## Adjusting the pressure to obtain the required Fermi velocity in Au (fcc)

The question addressed here is which pressure gives Au (fcc) a Fermi velocity of 14.647 ×10⁵ m/s, to within 0.020 ×10⁵ m/s. Runs are carried out with r2SCAN in VASP. Note on method: the structures were relaxed with PBEsol ahead of, and independently of, the calculations reported here. Calculations can be run only at the following settings: 0, 4, 8, 12 and 16 GPa.

The search begins at 16 GPa, where the value is 14.725 ×10⁵ m/s.

The first run was made at one end of the range of settings, and its value came out too high. Only settings on one side of it therefore remain, so 12 GPa was run next, giving 14.644 ×10⁵ m/s. That lies within tolerance of the target of 14.647 ×10⁵ m/s, and the search stops after two runs.